Question: which of the 14 crystals that contain nitrogen has a band gap of 3.631 eV, within 0.100 eV? The band gap is calculated with PBE+rVV10L in VASP, one candidate at a time. The mean atomic mass of each candidate is already known:

| candidate | mean atomic mass (u) |
|---|---|
| NbN (NiAs type) | 53 |
| YGaInN3 (P3m1) | 53 |
| BN (P6_3/mmc) | 12 |
| TaNbN2 (P-6m2) | 75 |
| HfSi5N8 (I-4) | 31 |
| YScInN3 (P3m1) | 48 |
| Al3InN4 (Pm-3m) | 31 |
| HfRu2N3 (P-3m1) | 70 |
| BN (Fmm2) | 12 |
| WMoN2 (P-3m1) | 77 |
| Si5GeN8 (F-43m) | 23 |
| Mn3RhN (Pm-3m) | 56 |
| Ge3N4 (I-43d) | 39 |
| MoN (zinc blende) | 55 |

In earlier results for crystals that contain nitrogen, the band gap is mostly smaller where the mean atomic mass is higher. This is used to select among the candidates.

First, WMoN2. Result: 0.000 eV. Too low, so a crystal with a lower mean atomic mass is next: HfSi5N8, with mean atomic mass 31 u. It gives 3.359 eV. Below the target, so the choice moves to a lower mean atomic mass. Si5GeN8 (23 u) gives 3.428 eV. Since the last result is too low, the next candidate has a lower mean atomic mass: BN (P6_3/mmc), at 12 u, giving 3.706 eV. The target is 3.631 eV, and this crystal meets it. Total: four runs.